## Matching a required transverse speed of sound within a set of crystals of two elements

Calculations with r2SCAN+rVV10 in the unnamed code were run on one candidate at a time to find which of 12 crystals of two elements had a transverse speed of sound of 2.43 km/s, within 0.20 km/s.

For each candidate, volume per atom was available from earlier calculations and is shown here.

```
candidate    structure  volume per atom (Å³)
InNi         CsCl type                 14.91
Co3W        Cu3Au type                 11.23
BaO2            I4/mmm                 16.32
In2S3             R-3c                 22.06
HfIr3       Cu3Au type                 15.17
SiGe              Imm2                 21.19
PbTe         rock salt                 34.17
Al2O3             R-3c                  8.47
Ge3Pb            P-4m2                 26.75
BP         zinc blende                 11.63
HfN          rock salt                 11.50
VB2           P6_3/mmc                  8.25
```

Earlier results for crystals of two elements showed that those with a larger volume per atom mostly had a lower transverse speed of sound. This guided the choice of candidates.

For the first candidate, HfN, the calculated transverse speed of sound was 3.51 km/s.

Since the last result exceeded the target, HfIr3 was tried next, as its volume per atom of 15.17 Å³ was larger. It gave 2.91 km/s.

A straight line through the last two results put the target at a volume per atom of about 18.11 Å³. Of the remaining candidates, BaO2 came nearest, with 16.32 Å³, and it gave 2.69 km/s.

The value was too high. The search moved to a larger volume per atom with SiGe (21.19 Å³), which gave 4.00 km/s.

Against the rule of thumb, the value for SiGe lay further from the target, so volume per atom was not all that counted. More candidates followed. Since the last result exceeded the target, Ge3Pb was tried next, as its volume per atom of 26.75 Å³ was larger. It gave 2.19 km/s.

Since the last result fell short of the target, In2S3 was tried next, as its volume per atom of 22.06 Å³ was smaller. It gave 2.39 km/s.

This crystal was within the tolerance of the target, and the search ended after six runs.